This entry searches 12 crystals of space group R3m that contain nitrogen for an elastic constant C13 of 224.6 GPa, allowing a deviation of 7.0 GPa. Each candidate is calculated separately with PET-MAD-S 1.6 in UPET. Listed below is the volume per atom of each candidate, as found in earlier calculations.

| candidate | volume per atom (Å³) |
|---|---|
| Al4Sb2PN | 21.81 |
| ZrGe2N4 | 11.27 |
| Sc2AlInN4 | 10.84 |
| Hf2Nb2C3N | 11.67 |
| GaB4N5 | 6.90 |
| YSc2In2N5 | 12.44 |
| In4Sb2PN | 27.13 |
| ZrNb4C2N3 | 11.39 |
| InBSbN | 17.36 |
| Ga4Sb2PN | 22.09 |
| Ti3Nb2V2N7 | 9.62 |
| HgSnN2 | 16.34 |

Among crystals of space group R3m that contain nitrogen, a larger volume per atom has generally gone together with a lower elastic constant C13 in earlier results, and the search makes use of this. The search begins with ZrNb4C2N3. Its elastic constant C13 is calculated to be 202.7 GPa. The value lies below the target. The search therefore turns to Ti3Nb2V2N7, whose volume per atom of 9.62 Å³ is smaller, and obtains 221.6 GPa. Its value lies within the tolerance, and this crystal is accordingly the one that was sought. The search required two runs.